At which biaxial strain in the (001) plane does the volume per atom of Al3AsP2 (C222) reach 21.878 Å³, within 0.030 Å³? Calculations with PET-OMat-S in UPET 0.3.1 answer this. Calculations can be run at 0, +0.8, +1.6 and +2.4 % and at no other settings.

The search starts at +1.6 % with a result of 22.061 Å³. So far the value is too high. Given that stretching a crystal usually gives it more volume, 0 % is run next and produces 21.712 Å³.

From a straight line through the last two results, the target lies near +0.76 %. At +0.8 %, the closest available setting, the result is 21.889 Å³. The tolerance is met, which completes the search after three runs.